## Which of the crystals of space group R-3c that contain oxygen has the wanted maximum zone-centre phonon frequency without LO shift

You want to know which of 12 crystals of space group R-3c that contain oxygen comes to a maximum zone-centre phonon frequency without LO shift of 639 cm⁻¹, give or take 8 cm⁻¹. I work through them one at a time with SevenNet-0 in SevenNet.

From earlier calculations, the candidates have the following values of volume per atom.

\begin{tabular}{lr}
\hline
candidate & volume per atom (Å³) \\
\hline
In2O3 & 13.288 \\
AlInO3 & 10.330 \\
Rb3AgO2 & 26.457 \\
GdGaO3 & 11.560 \\
Ga2O3 & 10.052 \\
Tl2O3 & 15.066 \\
YTiO3 & 11.826 \\
CuBiO3 & 14.160 \\
TiZnO3 & 10.590 \\
GaInO3 & 11.280 \\
KBiO3 & 15.497 \\
LuCrO3 & 11.025 \\
\hline
\end{tabular}

Among crystals of space group R-3c that contain oxygen, a larger volume per atom mostly goes with a lower maximum zone-centre phonon frequency without LO shift, according to earlier results. That guides which candidate I try. First comes LuCrO3. Its maximum zone-centre phonon frequency without LO shift is 687 cm⁻¹. Too high, so I move to a larger volume per atom. CuBiO3 has 14.160 Å³ and comes out at 452 cm⁻¹. Going by a straight line through the last two results, the target lies near a volume per atom of 11.665 Å³. The closest remaining candidate is GdGaO3, at 11.560 Å³, which gives 660 cm⁻¹. The linear estimate from the last two results points to a volume per atom of about 11.822 Å³. YTiO3 is nearest among those left, with 11.826 Å³, and comes out at 584 cm⁻¹. I have no untried candidate left in the range that matters. The data and the search rule put the volume per atom of the wanted crystal between 11.560 Å³ and 11.826 Å³, yet every remaining crystal lies outside that window. GdGaO3 comes closest with 660 cm⁻¹.